For AsOF (Cc), the pressure is sought at which the band gap equals 5.25 eV, within 0.01 eV. Calculations with HSE06+D3, carried out in VASP, provide the answer. It should be understood that results can be obtained solely at 0, 2, 4 and 8 GPa.

The initial run is made at 4 GPa. It gives 5.38 eV. As the result is too high and its dependence on the setting is not yet known, a second run is carried out at 2 GPa. The value obtained is 5.42 eV.

The last step was in the wrong direction. A run on the opposite side, at 8 GPa, gives 5.25 eV. The deviation from the target is within the tolerance, and the search ends here.